Matching a target maximum zone-centre phonon frequency without LO shift within a set of crystals that contain niobium

Objective: one of 15 crystals that contain niobium with a maximum zone-centre phonon frequency without LO shift of 157.40 cm⁻¹, to within 30.00 cm⁻¹. Method: PBE in VASP, one candidate per run.

Previously calculated mean nearest-neighbour distances for all candidates are as follows.

| candidate | structure | mean nearest-neighbour distance (Å) |
|---|---|---|
| KNbAg2S4 | I-42m | 2.478 |
| TaNbH2O6 | R3 | 1.561 |
| KNaNbVO6 | Pmmm | 2.084 |
| LiNbS2 | P6_3/mmc | 2.516 |
| TiNb | Cmmm | 2.832 |
| SrNbAsO6 | P312 | 1.966 |
| NbWMo2 | Heusler | 2.769 |
| NbFeSb | half-Heusler | 2.578 |
| TaNb3P4 | Pmm2 | 2.539 |
| NbO2 | P4_2/mnm | 2.048 |
| LiNbWO6 | R3 | 1.885 |
| NbAlCoNi | P4mm | 2.515 |
| MgTaNbO6 | P4_2nm | 2.003 |
| NbVBC | R3m | 2.161 |
| NbW3 | Fm-3m | 2.779 |

The selection is guided by earlier results for crystals that contain niobium: in these, the maximum zone-centre phonon frequency without LO shift mostly falls as the mean nearest-neighbour distance rises.

The first calculation, for NbO2, yields 611.93 cm⁻¹. The next candidate, NbFeSb, has a larger mean nearest-neighbour distance of 2.578 Å, chosen because the last result was too high. Its result is 259.37 cm⁻¹. A linear estimate in mean nearest-neighbour distance gives about 2.731 Å. The best match left is NbWMo2 (2.769 Å), with 243.17 cm⁻¹. This is above the target, so the next candidate has a larger mean nearest-neighbour distance: TiNb, with a mean nearest-neighbour distance of 2.832 Å. It gives 172.13 cm⁻¹. This is the crystal that was sought, and the search ends.